Locating the strain along [0001] under uniaxial stress at which Li4Mg2SnPb (R-3m) reaches a set mean nearest-neighbour distance

Find the strain along [0001] under uniaxial stress for which the mean nearest-neighbour distance of Li4Mg2SnPb (R-3m) is 2.904 Å, to within 0.003 Å. The mean nearest-neighbour distance comes from r2SCAN calculations in VASP. The available settings are -3, -1.5, 0, +1.5 and +3 %. There are no runs at any other setting.

First run, at 0 %: 2.885 Å. Current value: too low. The physics says that stretching a crystal usually moves its atoms apart, so the next setting is +3 %, and it yields 2.912 Å. A straight line through the last two runs reaches the target at about +2.1 %. The nearest available setting is +1.5 %, which gives 2.905 Å. That meets the target of 2.904 Å within the tolerance, which ends the search.